For LuYAl2O6 (P-3m1), we look for the biaxial strain in the (10-10) plane that gives a volume per atom of 11.998 Å³, accepting a deviation of 0.010 Å³. The runs are done with the unnamed plane-wave code at the PBE level. The runs can only be carried out at the following settings: -0.8, 0, +0.8 and +1.6 %.

We start at 0 % and obtain 11.807 Å³.

Known from physics: stretching a crystal usually gives it more volume. With the current value too low, the search moves to +0.8 % and obtains 11.902 Å³.

The last two runs, joined by a straight line, point to roughly +1.61 %. At +1.6 %, the nearest setting available, the result is 11.998 Å³.

With this, the target of 11.998 Å³ is met within the tolerance, and the search stops.

The following table summarises the runs in the sequence in which they were performed.

```
strain (%)  volume per atom (Å³)
0                         11.807
0.8                       11.902
1.6                       11.998
```